Dependence of the mean nearest-neighbour distance of VB2 (P6/mmm) on share of V replaced by Ta

At which share of V replaced by Ta does VB2 (P6/mmm) attain a mean nearest-neighbour distance of 2.005 Å, within 0.004 Å? The question was addressed by a series of PBE calculations in the unnamed plane-wave code. Calculations are available only at 0, 33.3, 66.7 and 100 %.

The first setting tested was 33.3 %, giving 1.943 Å. The value falls short of the target, and with a single point the direction of change is unknown. A second calculation at 0 % gave 1.919 Å. This moved away from the target. The direction was therefore reversed, and 100 % gave 2.007 Å. This is within the tolerance of the target, and the search was ended after three runs.

All runs described above are listed in the following table in the order in which they were carried out.

```
share replaced (%)  mean nearest-neighbour distance (Å)
33.3                                              1.943
0                                                 1.919
100                                               2.007
```